## Locating the strain along [111] under uniaxial stress at which Mg2Si (antifluorite) reached the desired uniaxial stress

Calculations with rSCAN in VASP were made to find at which strain along [111] under uniaxial stress the uniaxial stress of Mg2Si (antifluorite) would come to 2.1 GPa, with a tolerance of 0.2 GPa. Calculations could be performed at -2.4, -1.2, +1.2 and +2.4 %, and at these settings alone.

The value obtained in the first run, at +2.4 %, was 2.6 GPa. Because more stretching needs more tensile stress, and the value up to this point was too high, +1.2 % was taken as the next setting. It yielded 1.4 GPa. The results for +1.2 % and +2.4 %, two neighbouring settings, bracketed the target of 2.1 GPa without either lying within the tolerance, so no setting was found. The closest result, 2.6 GPa, came from +2.4 %. A linear estimate put the crossing at about +1.9 %.